We want to find the strain along [100] under uniaxial stress at which W2TeS3 (Pmc2_1) has a mean nearest-neighbour distance of 2.4562 Å, within 0.0005 Å. The runs are done with PBE+D3(BJ) in GPAW 26.7.0. Keep in mind that calculations are available only at -3.6, -2.4, -1.2 and 0 %, so the answer has to be one of these settings.

We start at 0 % and obtain 2.4576 Å. So far the result is too high. Recall that stretching a crystal usually moves its atoms apart. Following that, we try -1.2 % next and obtain 2.4564 Å. The target is met within the tolerance, and the search is complete.